Task: find the biaxial strain in the (0001) plane at which the mean nearest-neighbour distance of CdIr4 (R-3m) reaches 2.699 Å, within 0.001 Å. Calculations use PBEsol in VASP. Only -1.5, -0.75, 0, +0.75 and +1.5 % are available as settings for the runs.

Run 1 at 0 %: 2.696 Å. The result so far is too low, and stretching a crystal usually moves its atoms apart. On that basis the search continues with +0.75 %, which returns 2.699 Å. This is within tolerance of the target, and the search ends.